Question: which of 11 crystals that contain zirconium reaches a minimum direct gap of 3.46 eV, within 0.10 eV? Candidates are taken one by one and calculated with PBE in GPAW 26.7.0. The formation energy of each candidate is known from earlier calculations:

```
candidate           formation energy (eV/atom)
ZrTiGe2O6 (I4mm)                        −2.215
Zr2HfPb3O9 (Amm2)                       −2.488
Sr2ZrHfO6 (Fm-3m)                       −3.276
CaZr2SnO6 (Pmm2)                        −2.839
Ba2ZrTiO6 (Fm-3m)                       −3.175
BaSrZr2O6 (R3m)                         −3.272
KZrPBr2 (P-6m2)                         −1.263
BaCaZrTiO6 (F-43m)                      −3.124
ZrHfO4 (P4/mmm)                         −3.386
Zr3HfSe8 (P-42m)                        −1.085
ZrMn2SnO6 (R3)                          −2.001
```

Earlier results for crystals that contain zirconium show that those with a higher formation energy mostly have a smaller minimum direct gap. This guides the choice of the next candidate.

The first candidate is BaSrZr2O6, with a minimum direct gap of 3.27 eV. Too low, so a lower formation energy is wanted next. ZrHfO4, with −3.386 eV/atom, gives 3.40 eV. The result is within the tolerance. This is the crystal we were searching for.